This section searches 12 crystals that contain cobalt for one with a maximum atomic spin moment of 1.176 μB within 0.080 μB. Each candidate's maximum atomic spin moment is calculated in turn with RPBE, using VASP 6.6.1.

The mean nearest-neighbour distance of each candidate is known from earlier calculations and is listed below.

| candidate | structure | mean nearest-neighbour distance (Å) |
|---|---|---|
| AlCo | P4/nmm | 2.448 |
| Fe2Co3Pd3 | P-4m2 | 2.608 |
| AlCo | R-3m | 2.515 |
| CoCu3 | Cu3Au type | 2.584 |
| CoCu | P4/mmm | 2.488 |
| CoSi | CsCl type | 2.427 |
| Ti2CoSi | F-43m | 2.627 |
| Co3Cu | Cu3Au type | 2.536 |
| Co2SiGe | Pmn2_1 | 2.328 |
| CoSi | Pnma | 2.295 |
| Cr2GaCo | Heusler | 2.576 |
| Co3InN | Pm-3m | 2.102 |

Earlier results for crystals that contain cobalt show that those with a larger mean nearest-neighbour distance mostly have a larger maximum atomic spin moment, and this guides the choice of candidates. A first calculation, for CoSi (CsCl type), returns 0.664 μB. With the value below the target, a candidate with a larger mean nearest-neighbour distance is needed, and Co3Cu (2.536 Å) gives 1.756 μB. Linear estimate from the last two results: mean nearest-neighbour distance about 2.478 Å. Closest remaining candidate: CoCu, at 2.488 Å. Result: 1.773 μB. The result for CoCu moved away from the target, against the rule of thumb, so the mean nearest-neighbour distance is evidently not the only factor. The search continues. With the value above the target, a candidate with a smaller mean nearest-neighbour distance is needed, and AlCo (P4/nmm) (2.448 Å) gives 1.178 μB. That matches the target of 1.176 μB to within tolerance, so this crystal is the one sought, found after four runs.